At what share of Cu replaced by Pt is the volume per atom of CaCu5 (P6/mmm) 16.37 Å³, to within 0.20 Å³? We find out with PBEsol calculations in VASP. Runs are possible only at 0, 20, 60, 80 and 100 %.

At 80 %, the first result is 17.10 Å³. This exceeds the target, but one result cannot say which way to move. A second run at 60 % gives 16.39 Å³. That is within the tolerance. The search ends after two runs.